Out of 9 crystals with the spinel structure, which one has an elastic constant C12 of 161 GPa, within 5 GPa? We calculate elastic constant C12 one candidate at a time with PBEsol in the unnamed code. For each candidate, the volume per atom is already known from earlier calculations, as shown in the table.

```
candidate,volume per atom (Å³)
CaIn2O4,14.211
Al2CuO4,9.416
ZnIn2S4,21.164
Ni2CuO4,9.405
MgV2O4,10.376
MgCr2Se4,21.315
ZnGa2O4,10.357
In2NiS4,19.910
Cr2CdTe4,27.032
```

Looking at earlier results for crystals with the spinel structure, we see that a larger volume per atom usually comes with a lower elastic constant C12. That tells us where to look.

We start with ZnIn2S4, and its elastic constant C12 comes out at 65 GPa. Since the result is below the target, we pick ZnGa2O4 with its smaller volume per atom of 10.357 Å³. That gives 152 GPa. This is too low. A crystal with a smaller volume per atom is next. This is Ni2CuO4, with a volume per atom of 9.405 Å³. It gives 190 GPa. The value being too high, the search turns to Al2CuO4, which has a larger volume per atom (9.416 Å³). Its calculated value is 182 GPa. So here's where we ended up after four runs. Going by the results and the rule we searched with, the crystal we want should have a volume per atom between 9.416 Å³ and 10.357 Å³. None of the candidates we haven't tried falls in that window, though. The closest we got was ZnGa2O4, at 152 GPa.